The aim is to find, among 8 crystals of space group I4/mmm, a crystal with a net spin moment per atom of 0.26 μB, to within 0.05 μB. Each candidate is calculated in turn with TPSS in VASP 6.6.1. The geometries come from an earlier relaxation with PBE.

The table below lists the density of states near the Fermi level of every candidate, taken from earlier calculations.

```json
[
  {"candidate": "FeCo2Ni2", "DOS within 0.2 eV of the Fermi level (states/eV per atom)": 1.091},
  {"candidate": "CrCd2O4", "DOS within 0.2 eV of the Fermi level (states/eV per atom)": 0.320},
  {"candidate": "FeCo2Pt2", "DOS within 0.2 eV of the Fermi level (states/eV per atom)": 0.830},
  {"candidate": "Ni2Pt", "DOS within 0.2 eV of the Fermi level (states/eV per atom)": 1.403},
  {"candidate": "FeCo2Pd2", "DOS within 0.2 eV of the Fermi level (states/eV per atom)": 0.775},
  {"candidate": "LaMn2Ge2", "DOS within 0.2 eV of the Fermi level (states/eV per atom)": 0.644},
  {"candidate": "CrHg2O4", "DOS within 0.2 eV of the Fermi level (states/eV per atom)": 0.306},
  {"candidate": "Hf2VN3", "DOS within 0.2 eV of the Fermi level (states/eV per atom)": 0.341}
]
```

Guide for the choice: in earlier results for crystals of space group I4/mmm, crystals with a higher density of states near the Fermi level have mostly had a larger net spin moment per atom.

The first candidate is FeCo2Pd2, and its net spin moment per atom comes out as 1.40 μB. Above the target, so the next candidate should have a lower density of states near the Fermi level. CrCd2O4, at 0.320 states/eV per atom, gives 0.28 μB. This is the crystal I was looking for, so the search ends here.